Which of 10 crystals of space group P-3m1 has a shear modulus of 29.5 GPa, within 2.0 GPa? To answer this, I calculated the shear modulus of one candidate after another with PET-OMat-S in UPET. Each candidate's volume per atom was already available from earlier calculations. I list them here.

| candidate | volume per atom (Å³) |
|---|---|
| BaSn2 | 36.7 |
| Al6NiCu2 | 15.8 |
| VCrBi2 | 23.1 |
| Hf4Cr2CN | 15.6 |
| CaCdO2 | 16.4 |
| MnFeNi2Ge2 | 12.3 |
| HfTiVN3 | 10.1 |
| Rb3BrCl2 | 33.8 |
| Ni7RuSi4 | 11.2 |
| BaCd2As2 | 28.5 |

To choose among the candidates, I relied on earlier results for crystals of space group P-3m1: in these, the shear modulus is mostly lower where the volume per atom is larger.

For the first candidate, Al6NiCu2, the calculation gives 39.6 GPa.

To bring the result down, I turned to CaCdO2, which has a larger volume per atom of 16.4 Å³. Its result is 29.3 GPa.

That is within the tolerance of the target, and I stopped the search at this crystal.